Problem: find the biaxial strain in the (10-10) plane for which the volume per atom of LaYO3 (P3m1) equals 14.918 Å³ within a tolerance of 0.006 Å³. Calculations use SevenNet-l3i5+D3(BJ) in SevenNet. Consider only -1.5, -1, -0.5 and 0 %, since runs at any other setting are not possible here.

Start with 0 %. The result is 14.956 Å³.

The value so far is too high. Since stretching a crystal usually gives it more volume, the next setting is -0.5 %. It gives 14.915 Å³. The tolerance is satisfied, and the search is complete.